Among 15 crystals of space group P3m1, we look for one whose net spin moment per atom is 1.075 μB, give or take 0.040 μB, using LDA in VASP 6.6.1 to calculate one candidate after another. Each candidate's density of states near the Fermi level has been calculated before. The values are as follows.

| candidate | DOS within 0.2 eV of the Fermi level (states/eV per atom) |
|---|---|
| CoNiCuIr | 1.19 |
| ReWSeS3 | 0.59 |
| MgVN2 | 0.45 |
| CoCuRhIr | 1.11 |
| HfTiVO6 | 0.31 |
| LaMn2BiSb | 0.68 |
| TiVCrN3 | 0.69 |
| Ti4WCN4 | 0.73 |
| VSeS | 0.74 |
| AlCoCuIr | 0.93 |
| Re2TeSe3 | 0.83 |
| NbReSe3S | 0.75 |
| VGeSnC | 0.92 |
| MnFe3NiPt | 1.29 |
| Re2TeS3 | 0.81 |

Among crystals of space group P3m1, a higher density of states near the Fermi level has mostly gone with a larger net spin moment per atom in earlier results, and the search uses this to pick candidates.

For ReWSeS3, the first candidate, the result is 0.000 μB.

The value falls short, which calls for a higher density of states near the Fermi level. Next comes CoNiCuIr, with 1.19 states/eV per atom, and it yields 0.613 μB.

The value is below the target, so the next choice is MnFe3NiPt, with a higher density of states near the Fermi level of 1.29 states/eV per atom, and it gives 1.494 μB.

With a target of 1.075 μB, the search comes up empty. Judging by the results and the rule that shaped the search, a suitable crystal would need a density of states near the Fermi level between 1.19 states/eV per atom and 1.29 states/eV per atom. Among the candidates not yet tried, none lies in that band. The nearest result remains that of MnFe3NiPt, at 1.494 μB.